It is to be determined which of 10 crystals that contain yttrium reaches a minimum direct gap of 3.55 eV, with a tolerance of 0.10 eV. The calculations are run one candidate at a time in VASP 6.6.1, with PBEsol. From earlier calculations, the following values of formation energy are available for the candidates:

| candidate | structure | formation energy (eV/atom) |
|---|---|---|
| Y2SeO2 | I4/mmm | -3.1732 |
| Y2Br3Cl3 | Pm | -2.1989 |
| Y2O3 | Ia-3 | -3.7011 |
| Li2YBiS4 | C2/m | -1.3423 |
| YAl2InN4 | Pmmm | -0.7789 |
| Cs2LiYCl6 | Fm-3m | -2.1997 |
| Li4YNbO6 | C2 | -2.6741 |
| Y2Ge2O7 | Fd-3m | -2.7637 |
| Ba4Y2ScAlSe10 | Cm | -1.8352 |
| La3YO6 | P3m1 | -3.5328 |

Among crystals that contain yttrium, a higher formation energy has mostly been found together with a smaller minimum direct gap in earlier results. The choice of the next candidate was guided by this. For YAl2InN4, the first candidate, a minimum direct gap of 1.21 eV is calculated. Too low a value is found, so the search moves to a lower formation energy. For Li4YNbO6, with -2.6741 eV/atom, 3.48 eV is obtained. This crystal is therefore the one that was sought, and the search ends after two runs.